**A target band gap among crystals that contain cadmium**

Target: a band gap of 3.062 eV, within 0.200 eV, among 16 crystals that contain cadmium. Candidates are computed one by one using r2SCAN in Quantum ESPRESSO. Structures were relaxed beforehand with PBE. Listed below is the mean atomic mass of each candidate, already known:

```json
[
  {"candidate": "MgZnCdO3", "structure": "P3m1", "mean atomic mass (u)": 41.68},
  {"candidate": "Li6CdCl8", "structure": "Fm-3m", "mean atomic mass (u)": 29.18},
  {"candidate": "CdAl2O4", "structure": "spinel", "mean atomic mass (u)": 32.91},
  {"candidate": "BaCdO2", "structure": "P4/mmm", "mean atomic mass (u)": 70.43},
  {"candidate": "ZnCdH4", "structure": "Cmmm", "mean atomic mass (u)": 30.30},
  {"candidate": "Mg2ZnCdO4", "structure": "Pm", "mean atomic mass (u)": 36.30},
  {"candidate": "CdS", "structure": "R3m", "mean atomic mass (u)": 72.23},
  {"candidate": "RbCdF3", "structure": "cubic perovskite", "mean atomic mass (u)": 50.97},
  {"candidate": "MnCdS2", "structure": "Cm", "mean atomic mass (u)": 57.87},
  {"candidate": "ZnCdO2", "structure": "P4/mmm", "mean atomic mass (u)": 52.45},
  {"candidate": "CdHgS2", "structure": "P3m1", "mean atomic mass (u)": 94.28},
  {"candidate": "Ca2Cd3Si", "structure": "R-3m", "mean atomic mass (u)": 74.25},
  {"candidate": "BaCd3O4", "structure": "Pm-3m", "mean atomic mass (u)": 67.32},
  {"candidate": "MnCd2NiS4", "structure": "P3m1", "mean atomic mass (u)": 58.34},
  {"candidate": "CaZnCdS3", "structure": "P3m1", "mean atomic mass (u)": 52.34},
  {"candidate": "ZnAl4CdO8", "structure": "F-43m", "mean atomic mass (u)": 29.55}
]
```

Earlier results show that, for crystals that contain cadmium, the band gap is mostly smaller when the mean atomic mass is higher. This guides which candidate comes next.

We start with BaCdO2, which gives 0.000 eV. Since the value is too low, we pick CdAl2O4 with its lower mean atomic mass (32.91 u) and obtain 3.092 eV. That matches 3.062 eV within tolerance, and this crystal is the one looked for, found after two runs.